To find the pressure at which Ni (fcc) has a density of states near the Fermi level of 1.62 states/eV per atom (within 0.01 states/eV per atom), I did a series of PBEsol runs with VASP 6.6.1. Bear in mind that the only settings available for runs are 0, 3, 6 and 12 GPa.

Starting at 12 GPa, I obtained 1.56 states/eV per atom. The first run used a setting at one end of the range, and its result was too low. That leaves only the settings on one side, so I tried 6 GPa next, which gave 1.60 states/eV per atom. Drawing a straight line through the last two results gives about 3.0 GPa for the target. The closest setting I could use was 3 GPa, and there the result was 1.62 states/eV per atom. That falls within the tolerance, so no further runs were needed.